# Reaching a target band gap in NbAlPb2O6 (P4/mmm) by adjusting the biaxial strain in the (001) plane

For NbAlPb2O6 (P4/mmm), the aim is a band gap of 0.83 eV, within 0.01 eV. The biaxial strain in the (001) plane is varied, and each setting is calculated with PBE in VASP. No settings other than -1, 0, +1 and +2 % can be run.

The search begins at 0 %, which yields 0.93 eV. The value so far exceeds the target. To find the direction, a second run is made at +2 %, which gives 0.82 eV. The target of 0.83 eV is thus met within the tolerance. The search ends after two runs.